A wanted band gap among crystals that contain chlorine

For 9 crystals that contain chlorine, a band gap of 1.343 eV is sought, within 0.100 eV. One candidate at a time is calculated, using LDA in ABINIT. The crystal structures were relaxed beforehand with PBE. This is a different method.

The candidates are listed below, with their known mean atomic mass.

| candidate | mean atomic mass (u) |
|---|---|
| In2Tl2IBr2Cl (P4mm) | 120.07 |
| CsRbMg2Cl6 (P-6m2) | 47.97 |
| CsMgCl3 (P6_3/mmc) | 52.71 |
| InTlBrCl (P4mm) | 108.64 |
| CsPbBr2Cl (P4/mmm) | 107.07 |
| CsClO3 (R3m) | 43.27 |
| RbClO3 (R3m) | 33.78 |
| RbMgCl3 (P6_3/mmc) | 43.22 |
| CsRbCl2O6 (R3m) | 38.53 |

Earlier results are available for crystals that contain chlorine. They show that those with a higher mean atomic mass mostly have a smaller band gap, and the candidates are chosen accordingly. The search begins with InTlBrCl. It gives 1.576 eV. This is too high. So a crystal with a higher mean atomic mass is taken next: In2Tl2IBr2Cl, with 120.07 u. It gives 1.403 eV. This is the crystal that was looked for, and the search ends.